The task was to identify which of 13 crystals that contain zirconium has a shear modulus of 120.3 GPa within 4.0 GPa. The shear modulus was computed successively for individual candidates with PET-MAD-S 1.6 in UPET 0.3.1.

As a starting point, the table below lists the mean nearest-neighbour distance of each candidate as obtained in earlier calculations.

| candidate | structure | mean nearest-neighbour distance (Å) |
|---|---|---|
| Zr4HfNb2N7 | C2/m | 2.25 |
| ZrTi2Cd2Sn2 | Fmmm | 2.85 |
| ZrNb2CN2 | I4/mmm | 2.21 |
| Zr2NbCN2 | Imm2 | 2.25 |
| ZrWO4 | Pc | 2.03 |
| ZrInN2 | P4/mmm | 2.30 |
| Zr2NbCN2 | Immm | 2.27 |
| Zr4GeP7 | Pm | 2.61 |
| ZrHf5C6 | C2/m | 2.32 |
| ZrHfRe4 | P6_3mc | 2.74 |
| Zr3HfN4 | P4/mmm | 2.26 |
| ZrTiMoSi6 | P2 | 2.54 |
| ZrPdPb2 | P4/nmm | 2.95 |

The choice of candidates was guided by earlier results for crystals that contain zirconium, in which a larger mean nearest-neighbour distance mostly goes with a lower shear modulus.

We began with Zr2NbCN2 (Imm2), for which the shear modulus is 141.1 GPa. With the value above the target, the search moved to ZrHf5C6, a crystal with a larger mean nearest-neighbour distance (2.32 Å), which gives 172.1 GPa. The outcome for ZrHf5C6 does not follow the rule of thumb, suggesting that the mean nearest-neighbour distance accounts for only part of the variation. Since the result is too high, Zr4GeP7, whose mean nearest-neighbour distance is larger at 2.61 Å, was calculated next, giving 75.8 GPa. A straight line through the two most recent results meets the target at a mean nearest-neighbour distance near 2.48 Å. The nearest remaining candidate, ZrTiMoSi6 with 2.54 Å, gives 122.3 GPa. This agrees with the target of 120.3 GPa within the tolerance, so this crystal is the one sought, identified after four runs.